This brief searches 10 films with (11-20) faces for one whose surface energy is 0.4 J/m², to within 0.1 J/m². Each candidate is calculated in turn with PBE, using SIESTA. For each candidate, the mean nearest-neighbour distance is already available from earlier calculations.

| candidate | crystal structure | film | mean nearest-neighbour distance (Å) |
|---|---|---|---|
| CuAgBr2(11-20) | R3m | 8.4 Å | 2.50 |
| YScO3(11-20) | P3m1 | 5.3 Å | 2.05 |
| AlGaSbP(11-20) | P3m1 | 4.1 Å | 2.42 |
| PtTeS(11-20) | P3m1 | 5.8 Å | 2.47 |
| AlN(11-20) | wurtzite | 9.3 Å | 1.86 |
| ZnSiP2(11-20) | R3m | 5.7 Å | 2.26 |
| NaBeAs(11-20) | P6_3/mmc | 3.8 Å | 2.34 |
| PtTeSe(11-20) | P3m1 | 7.9 Å | 2.57 |
| ZnSnN2(11-20) | P-6m2 | 5.5 Å | 2.10 |
| GaInAsN(11-20) | P3m1 | 3.8 Å | 2.07 |

For films with (11-20) faces, earlier results suggest that the mean nearest-neighbour distance and the surface energy tend to move in opposite directions. Candidates with a larger mean nearest-neighbour distance are therefore expected to have a lower surface energy.

For YScO3(11-20), the first candidate, the calculated surface energy is 1.4 J/m². The result lies above the target. The next candidate therefore has a larger mean nearest-neighbour distance: AlGaSbP(11-20), at 2.42 Å, which gives 0.4 J/m². This crystal is the one that was looked for, and the search ends here.